### Which biaxial strain in the (0001) plane gives Si2GeSn2 (R3m) the wanted mean nearest-neighbour distance

For Si2GeSn2 (R3m), the biaxial strain in the (0001) plane is sought that brings the mean nearest-neighbour distance to 2.487 Å, within 0.002 Å, using LDA calculations in CP2K 2026.2. No setting other than -2, -1, 0, +1 and +2 % can be run.

Run one, at -2 %: 2.472 Å. So far the result is too low. Because stretching a crystal usually moves its atoms apart, the search moves to 0 %. The result there is 2.500 Å.

By a linear estimate the target lies at about -0.9 %. The run at -1 %, the nearest setting, gives 2.486 Å. This matches the target within the tolerance. The search ends here, after three runs.